# Notes on pressure and the target lattice parameter a of ReMoS4 (P-3m1)

Question: at which pressure does the lattice parameter a of ReMoS4 (P-3m1) reach 3.12 Å, within 0.01 Å? Calculations with PBE+D3(BJ) in GPAW 26.7.0 are used to find out. We can set up runs at 0, 2, 4 and 6 GPa and at no other setting.

Run 1, at 4 GPa, yields 3.10 Å. Pressure usually shortens the lattice parameters. With the value too low, that points to 0 GPa as the next setting. Result: 3.14 Å. The last two runs, joined by a straight line, put the target near 2.0 GPa. Next is 2 GPa, the nearest available, with 3.12 Å. Close enough to 3.12 Å. Stopped after three runs.